## Finding the pressure that gives Ag2Au3Pt4Sn3 (P-3m1) a set density

The density of Ag2Au3Pt4Sn3 (P-3m1) depends on the pressure. We look for the setting that gives 15.5 g/cm³, within 0.1 g/cm³. Each run uses PBEsol in VASP. Only a fixed set of settings is available: 0, 3, 6 and 9 GPa.

The first run, at 6 GPa, gives 16.0 g/cm³. Physics points the way here: pressure raises the density. With the value too high, we pick 3 GPa. The result is 15.8 g/cm³. Fit a straight line to the last two points. It predicts the target at about -1.5 GPa. At 0 GPa, the nearest setting, we obtain 15.5 g/cm³. This meets the target of 15.5 g/cm³. The search ends.